**Finding the pressure that gives NbAs (I4_1md) a chosen entropy at 298 K**

The question is at which pressure the entropy at 298 K of NbAs (I4_1md) reaches 25.9 J/(K·mol of atoms), within 0.1 J/(K·mol of atoms). Calculations with PBEsol in VASP answer it. Each run must use one of the settings 0, 2.5, 5 and 10 GPa.

At 0 GPa the result is 26.8 J/(K·mol of atoms).

The first setting tried was the outermost one available. The value it produced was too high. Only one direction is left open. The next run uses 2.5 GPa and returns 26.4 J/(K·mol of atoms).

A straight line through the last two runs reaches the target at about 5.6 GPa. The nearest available setting is 5 GPa. It gives 25.9 J/(K·mol of atoms).

The tolerance is met. The search is complete after three runs.